The question addressed here was at which share of Ru replaced by Cd the lattice parameter a of RuO2 (rutile) would equal 4.58 Å to within 0.01 Å. It was answered with PBEsol calculations in the unnamed code. The grid of settings comprised 0, 6.25, 12.5 and 25 % only.

The initial setting was 6.25 %, giving 4.50 Å. As the first result lay below the target and its dependence on the setting was not yet known, the next run was made at 12.5 %. This gave 4.54 Å. Since the previous step was in the correct direction but too small, a run at 25 %, further along, was carried out. It yielded 4.58 Å. This agreed with the target of 4.58 Å within the tolerance, and no more runs were needed after three runs.